Screening films that contain potassium for a target surface energy

The question here is which of 9 films that contain potassium has a surface energy of 0.414 J/m², to within 0.010 J/m². I calculated the surface energy of the candidates one after another with PET-OMat-S, using UPET 0.3.1.

Table 1 lists the mean nearest-neighbour distance of each candidate, taken from earlier calculations.

```json
[
  {"candidate": "CsK3Cl4(11-20)", "crystal structure": "R-3m", "film": "4.6 Å", "mean nearest-neighbour distance (Å)": 3.04},
  {"candidate": "K3P(0001)", "crystal structure": "P6_3/mmc", "film": "20.3 Å", "mean nearest-neighbour distance (Å)": 3.35},
  {"candidate": "KNaTe(001)", "crystal structure": "Pnma", "film": "14.1 Å", "mean nearest-neighbour distance (Å)": 3.21},
  {"candidate": "RbKCl2(110)", "crystal structure": "P4/mmm", "film": "9.8 Å", "mean nearest-neighbour distance (Å)": 3.22},
  {"candidate": "KBiO3(11-20)", "crystal structure": "R-3c", "film": "6.0 Å", "mean nearest-neighbour distance (Å)": 2.20},
  {"candidate": "K3I2Br(10-10)", "crystal structure": "P-3m1", "film": "17.2 Å", "mean nearest-neighbour distance (Å)": 3.38},
  {"candidate": "KMgSb(100)", "crystal structure": "P4/nmm", "film": "9.7 Å", "mean nearest-neighbour distance (Å)": 3.08},
  {"candidate": "KAlMo2O8(10-10)", "crystal structure": "P-3m1", "film": "4.9 Å", "mean nearest-neighbour distance (Å)": 1.80},
  {"candidate": "CsKTe3(110)", "crystal structure": "Cmc2_1", "film": "6.9 Å", "mean nearest-neighbour distance (Å)": 3.15}
]
```

The choice of candidates was guided by earlier results for films that contain potassium, in which a larger mean nearest-neighbour distance was mostly accompanied by a lower surface energy. My first calculation was for KAlMo2O8(10-10), giving 1.814 J/m². Since the result is above the target, the next candidate was RbKCl2(110), with a larger mean nearest-neighbour distance of 3.22 Å. This gave 0.104 J/m². A linear estimate from the last two results places the target near a mean nearest-neighbour distance of 2.96 Å. The nearest remaining candidate is CsK3Cl4(11-20), with 3.04 Å, which gave 0.186 J/m². With the result too low, I selected KBiO3(11-20), which has a smaller mean nearest-neighbour distance of 2.20 Å. It yielded 0.470 J/m². The search did not yield a crystal with the target value of 0.414 J/m². From the trend in my results and the rule I followed, the mean nearest-neighbour distance of such a crystal should lie between 2.20 Å and 3.04 Å, but no candidate that I have not yet computed falls there. The closest was KBiO3(11-20), with 0.470 J/m².